**Mean nearest-neighbour distance of ZrTiGe2 (Pmma) as a function of biaxial strain in the (001) plane**

The aim is to find the biaxial strain in the (001) plane at which ZrTiGe2 (Pmma) has a mean nearest-neighbour distance of 2.6760 Å within 0.0050 Å, using PBE calculations in SIESTA 5.4.2. Runs are available only at -2, -1, 0, +1 and +2 %.

We begin at -1 % and obtain 2.7024 Å. Because stretching a crystal usually moves its atoms apart, a value that is too high calls for a move toward -2 %. That run gives 2.6764 Å. This meets the target of 2.6760 Å within the allowed deviation. No further runs are needed.